Among 11 crystals that contain vanadium, I searched for one whose density is 7.073 g/cm³ to within 0.300 g/cm³. Each candidate was calculated separately with r2SCAN in VASP.

The table below lists the mean atomic mass of each candidate, which was already known.

```
candidate	structure	mean atomic mass (u)
TaVN2	Imm2	65
RbVBr3	P6_3/mmc	75
V2RuW	Heusler	97
VCr2	cubic Laves	52
V3Ge	P6_3/mmc	56
LuVO4	I4_1/amd	48
Ta3Nb4VN8	Cm	67
VCo6Ge6	P6/mmm	65
TiVC2	Pmmm	31
MgVO3	cubic perovskite	25
TiV3W8	P-4m2	139
```

Earlier results for crystals that contain vanadium show that those with a higher mean atomic mass mostly have a higher density. I use this to guide the choice.

My first calculation was for TaVN2. It gave 11.042 g/cm³. To bring the value down, I picked TiVC2, with a lower mean atomic mass (31 u), and got 5.102 g/cm³. A straight line through the last two results puts the target at a mean atomic mass of about 42 u. Of the remaining candidates, LuVO4 comes nearest (48 u), and it gave 6.248 g/cm³. From a straight line through the last two results, the target lies at a mean atomic mass of about 60 u. The run for V3Ge, the nearest remaining candidate at 56 u, gave 6.912 g/cm³. This is the crystal the search was meant to find, and no further candidates need checking.